Which isotropic strain gives BP (zinc blende) the width of the top valence band I wanted

The question is at which isotropic strain the width of the top valence band of BP (zinc blende) reaches 5.54 eV, within 0.03 eV. I answered it with r2SCAN calculations in the unnamed code. I can only run the calculations at 0, +0.5, +1, +1.5, +2, +2.5 and +3 %, so the answer has to come from one of those settings.

I started at 0 % and got 5.74 eV. With the first run placed at one end of the range of settings and its result too high, all remaining candidates lie on a single side. Among them, +1.5 % comes next, and it gives 5.48 eV. The straight line through the last two results hits the target around +1.15 %. The closest setting is +1 %, and that gives 5.56 eV. That meets the target within the tolerance, after three runs.